**Band gap of Ba3ZnP2O (P4/mmm) as a function of pressure**

We seek the pressure at which Ba3ZnP2O (P4/mmm) has a band gap of 5.53 eV, to within 0.01 eV. The band gap is calculated with ωB97X using VASP 6.6.1. These calculations start from structures relaxed with HSE06. Consider only 0, 1.5, 3 and 4.5 GPa, since runs at any other setting are not possible here.

We begin at 0 GPa and obtain 5.67 eV. The first value is too high, and it was obtained at an end of the range. Only one direction is left. Setting 3 GPa gives 5.58 eV. A straight line through the last two runs reaches the target at about 4.7 GPa. The nearest available setting is 4.5 GPa, which gives 5.53 eV. The result is within the tolerance of the target value, so no further run is needed. The search took three runs.